We have 12 crystals of the CsCl type and want the one whose Young's modulus is 105.78 GPa, within 10.00 GPa. Each candidate gets its own AM05 calculation in SIESTA 5.4.2, one after another.

Here is the volume per atom for each candidate, taken from earlier calculations:

| candidate | volume per atom (Å³) |
|---|---|
| SrHg | 29.002 |
| ScAg | 19.362 |
| HfCu | 16.163 |
| YAu | 22.053 |
| HfAu | 18.839 |
| CsI | 48.176 |
| AlCo | 11.287 |
| SrMg | 35.249 |
| CsCl | 35.175 |
| LuAu | 21.025 |
| AlRh | 13.160 |
| NaCd | 24.951 |

Earlier results for crystals of the CsCl type show that a larger volume per atom mostly goes with a lower Young's modulus, and we use that to pick the next candidate.

The first calculation is for AlCo, and the result is 300.83 GPa.

We're above the target, so we pick CsCl, whose volume per atom of 35.175 Å³ is larger. That gives 24.12 GPa.

Drawing a straight line through the last two points, the target should sit near a volume per atom of 28.125 Å³. The closest remaining candidate is SrHg, at 29.002 Å³, which gives 55.16 GPa.

The linear estimate from the last two results is a volume per atom of about 18.935 Å³. Of those left, HfAu is nearest, with 18.839 Å³, and it comes out at 44.72 GPa.

Contrary to the rule of thumb, HfAu ends up further from the target. Clearly more than the volume per atom matters, but the search continues. We're below the target, so we pick AlRh, whose volume per atom of 13.160 Å³ is smaller. That gives 264.49 GPa.

A straight line through the last two results puts the target at a volume per atom of about 17.261 Å³. Among the candidates left, HfCu comes nearest with 16.163 Å³, and it gives 100.75 GPa.

This is the one we wanted, and the search ends after six runs.